### Searching crystals of three elements for a given minimum direct gap

There are 11 crystals of three elements to choose from, and the goal is a minimum direct gap of 1.812 eV within 0.100 eV. Candidates are calculated in turn with PW91 in VASP. Before these calculations, the structures had been relaxed with PBE. The mean atomic mass is already known for every candidate and is listed below.

\begin{tabular}{lrr}
\hline
candidate & structure & mean atomic mass (u) \\
\hline
YAlO3 & cubic perovskite & 32.8 \\
HfWO5 & I4mm & 63.2 \\
LiNbO3 & R3c & 29.6 \\
TaVO5 & Pmn2\_1 & 44.6 \\
ZnIn2Se4 & I-4 & 87.3 \\
ZrHf3O8 & Cmmm & 62.9 \\
ZrSiO4 & I4\_1/amd & 30.6 \\
NaGeN & P6\_3mc & 36.5 \\
HfSn3S8 & R-3m & 65.9 \\
Ag3SbS3 & R3c & 77.4 \\
Hf3Ge3N8 & Cc & 61.8 \\
\hline
\end{tabular}

The choice follows a trend seen in earlier results for crystals of three elements: those with a higher mean atomic mass mostly have a smaller minimum direct gap. I started with ZrSiO4 and got a minimum direct gap of 4.795 eV. The last result lies above the target. Going to a higher mean atomic mass, the choice is ZnIn2Se4 with 87.3 u, giving 0.957 eV. Linearly, the last two results point to a mean atomic mass near 74.7 u. The next candidate is Ag3SbS3, whose mean atomic mass of 77.4 u is nearest, and it gives 1.529 eV. From the last two results, the linear estimate is a mean atomic mass of about 72.5 u. Among those left, HfSn3S8 is nearest with 65.9 u. It gives 0.804 eV. The result for HfSn3S8 moved away from the target, against the rule of thumb, so the mean atomic mass is not all that matters here. The search goes on. Since the value falls short, a candidate with a lower mean atomic mass comes next. That is TaVO5 (44.6 u), which gives 1.813 eV. That is within the tolerance, so this crystal is the one being looked for.